We look for an effective hole mass of 0.18 mₑ, within 0.01 mₑ, among 10 crystals that contain antimony, calculating one candidate at a time with TPSS in VASP 6.6.1. Before these calculations, the structures had been relaxed with a different method, r2SCAN. Earlier calculations give the band gap of each candidate:

```
candidate     structure  band gap (eV)
Al8SbAs7             Pm           1.40
Al2B3Sb5             C2           0.69
Al5Ga3Sb7As          P1           0.44
TaNb2SbO10           Pm           1.56
Al5Ga3Sb3As5         Cm           0.42
Al5Ga3Sb2As6         Cm           0.82
Al2Ga2SbAs2P       Ama2           0.83
Al2Ga3Sb5            C2           0.74
Al8SbAs4PN2        Fmm2           0.56
Al3GaSb4             Cc           0.89
```

Among crystals that contain antimony, a larger band gap mostly goes with a larger effective hole mass, according to earlier results. This helps us choose. We start with Al5Ga3Sb2As6. Its effective hole mass comes out as 0.16 mₑ. The result is below the target, so we move to a larger band gap. The crystal Al2Ga2SbAs2P, at 0.83 eV, gives 0.18 mₑ. This is the crystal we were looking for.